For TiNb3Co4 (P4/mmm), the biaxial strain in the (001) plane is varied until the calculated volume per atom equals 14.12 Å³ within 0.02 Å³. All runs use PBE in VASP 6.6.1. Only the following settings can be evaluated: -2, -1, 0, +1 and +2 %.

At 0 %, the initial run gives 14.25 Å³. At this stage the result is too high. It is known that stretching a crystal usually gives it more volume. The search therefore moves to -2 %, where the value is 14.03 Å³. From a straight line through the previous two points, the target should be reached at roughly -1.2 %. The next run, at -1 %, gives 14.13 Å³. This is within the tolerance of the target, and the search ends.